Our goal is a crystal with a band gap of 2.82 eV, allowing 0.10 eV either way. There are 9 crystals of three elements to choose from, and each calculation, done with mBJ in VASP, covers one of them. The structures used here were relaxed beforehand with PBEsol. For every candidate the mean atomic mass is already known. Here it is:

```
candidate  structure  mean atomic mass (u)
Cu4HN          P-43m                  44.9
InB2N3        Cmc2_1                  29.7
NbTlO4          Cmmm                  60.2
Hf5GeN8           Pm                  76.9
Zn2SeS            Cm                  60.4
Mg2Zn3S5         R3m                  40.5
Cd4Te3Se       P-43m                 113.9
SiSn3O8          R-3                  42.7
Na6BiP          R-3m                  47.2
```

To choose the next candidate, we use a trend from earlier results for crystals of three elements: where the mean atomic mass is higher, the band gap is mostly smaller. First up is Mg2Zn3S5, with a result of 3.96 eV. Since the result exceeds the target, the next candidate has a higher mean atomic mass. This is Zn2SeS (60.4 u), which gives 3.17 eV. Using a linear estimate through the last two points, we aim for a mean atomic mass of about 69.2 u. That leads us to Hf5GeN8, with 76.9 u, and the result is 2.33 eV. The search ends without finding a suitable crystal. By our rule and the values computed so far, the mean atomic mass should lie between 60.4 u and 76.9 u, yet none of the remaining candidates falls there. The closest result was for Zn2SeS, which gave 3.17 eV.